We seek, among 9 crystals that contain lead, a crystal with a formation energy of −0.4489 eV/atom. A deviation of 0.0200 eV/atom is accepted. Each candidate is calculated separately with PET-OMat-S, using UPET. The table below gives the mean nearest-neighbour distance of each candidate, taken from earlier calculations.

| candidate | mean nearest-neighbour distance (Å) |
|---|---|
| Cd2GePbAs4 (I-4) | 2.573 |
| Sc2SiPb (Pmn2_1) | 2.777 |
| Sn4PbSe5 (I4/mmm) | 3.008 |
| Cd2Pb3Se2S3 (R3m) | 2.902 |
| K2PbP3 (R-3m) | 3.113 |
| PtPb3TeSe3 (P4/mmm) | 2.976 |
| Cu3Pb (Pmmn) | 2.583 |
| SiGe3SnPbN8 (Pm) | 1.865 |
| Rb2SrPbBr6 (P2_1/c) | 3.142 |

For crystals that contain lead, earlier results indicate that the mean nearest-neighbour distance and the formation energy tend to move in opposite directions. This informs which candidate to try.

The starting candidate is Cu3Pb. The value obtained is 0.1625 eV/atom. The result lies above the target. We therefore turn to a crystal with a larger mean nearest-neighbour distance: Sn4PbSe5, at 3.008 Å. Its value is −0.4634 eV/atom. This is the crystal we were looking for.